Which of the crystals of space group C2/m that contain selenium has the wanted volume per atom?

Which of 10 crystals of space group C2/m that contain selenium has a volume per atom of 21.919 Å³, within 0.300 Å³? We calculate the volume per atom with PBE in GPAW 26.7.0, one candidate at a time. We already have the mean atomic mass for all candidates, as listed below.

```
candidate   mean atomic mass (u)
TiNb3Se8                      80
TlBiSeS                      131
MgZnSnSe4                     75
Pb2SeS                       131
Sr4ScNbSe8                    80
Ni3Se4                        70
Ge4Sn3Se7                     86
AlGaSe3                       67
LiPSe2                        49
Cd5Te4Se                     115
```

For crystals of space group C2/m that contain selenium, a higher mean atomic mass has mostly gone together with a larger volume per atom in earlier results, and this helps us decide which candidate to try.

We begin with Pb2SeS. Its volume per atom comes out as 28.428 Å³.

The value lies above the target. We therefore choose a crystal with a lower mean atomic mass, namely Ge4Sn3Se7 (86 u), which gives 24.799 Å³.

The linear estimate from the last two results is a mean atomic mass of about 50 u. The closest remaining candidate is LiPSe2, with 49 u, and it yields 21.811 Å³.

This crystal is the one we were looking for, so the search ends after three runs.